This section looks for an effective hole mass of 0.16 mₑ, within 0.02 mₑ, among 12 crystals that contain tellurium. We compute the effective hole mass of each candidate separately, with rVV10 in Quantum ESPRESSO. The table below gives the minimum direct gap of every candidate. These values come from earlier calculations.

```
candidate,minimum direct gap (eV)
Bi2TeSe2 (R-3m),0.443
Sn4TeSeS2 (Pm),0.728
YSiTe3 (P-31m),0.932
PbAs2Te2O2 (R-3m),0.506
PbBi2Te4 (R-3m),0.392
Pb4TeSeS2 (Pm),0.433
GeSnBi4Te8 (C2/m),0.398
SrCaTe2 (P4/mmm),1.544
Te2C (rutile),1.201
GeSb2Te2Se2 (R3m),0.399
WMo3Te8 (Pmm2),0.763
Al4TeSeS2 (P3m1),1.025
```

Earlier results for crystals that contain tellurium show that those with a larger minimum direct gap mostly have a larger effective hole mass. This guides the choice of candidate. Te2C is calculated first. It gives 0.40 mₑ. This is too high. So a crystal with a smaller minimum direct gap is next: YSiTe3, with a minimum direct gap of 0.932 eV. It gives 0.45 mₑ. YSiTe3 does not follow the rule of thumb. Its result is further from the target. Other factors besides the minimum direct gap must matter. We go on. Since the result is too high, PbAs2Te2O2 comes next. Its minimum direct gap of 0.506 eV is smaller. The calculation gives 0.46 mₑ. For PbAs2Te2O2, the value moved away from the target, contrary to the rule of thumb. The minimum direct gap alone does not decide the result. We continue. Since the result is too high, PbBi2Te4 comes next. Its minimum direct gap of 0.392 eV is smaller. The calculation gives 0.11 mₑ. The last two results suggest, on a straight line, a minimum direct gap of about 0.408 eV. So GeSb2Te2Se2 comes next, with 0.399 eV. It gives 0.16 mₑ. This is the crystal that was sought.